**Finding the biaxial strain in the (010) plane that gives CoNi2PtSi2Ge2 (Pm) the wanted density**

I looked for the biaxial strain in the (010) plane that brings the density of CoNi2PtSi2Ge2 (Pm) to 9.14 g/cm³, within 0.01 g/cm³, using PBEsol in VASP. Only -1.5, -1, -0.5 and 0 % are available as settings for the runs, so intermediate values can't be checked directly.

The first setting tried is 0 %, which gives 9.04 g/cm³. As the value is too low and stretching a crystal usually lowers its density, the search shifts to -1 %. That run gave 9.10 g/cm³. Going by a straight line through the previous two points, the target should be near -1.67 %. At -1.5 %, the nearest setting on offer, the result is 9.14 g/cm³. This one is inside the tolerance, which ends the search.